The target for MoTeSe (Cm) is a mean nearest-neighbour distance of 2.5935 Å, within 0.0005 Å. The setting to find is the biaxial strain in the (100) plane, and r2SCAN+rVV10 calculations in VASP are used for it. The available settings are -1.5, -1, -0.5 and 0 %, and no others.

A first run at 0 % comes out at 2.5970 Å. We are too high at the moment. Since stretching a crystal usually moves its atoms apart, −0.5 % is the sensible next step. It comes out at 2.5938 Å. Close enough to the target of 2.5935 Å. The search ends after two runs.